At what biaxial strain in the (001) plane does the volume per atom of BaMoO4 (I4_1/a) reach 16.93 Å³, to within 0.05 Å³? In this example we answer that question with PET-OMat-S calculations in UPET. Only the following settings are available for the runs: -3, -1.5, 0, +1.5 and +3 %.

The first run, at +3 %, gives 17.95 Å³.

With the value currently too high, we can use the fact that stretching a crystal usually gives it more volume. This points us to 0 %, which gives 17.42 Å³.

A linear estimate from the last two runs points to about -2.8 %. The nearest setting we can use is -3 %, and it gives 16.92 Å³.

This is within the tolerance, so the search ends here.

The table below lists every run described above, in the order in which they were carried out.

```
strain (%)  volume per atom (Å³)
3                          17.95
0                          17.42
-3                         16.92
```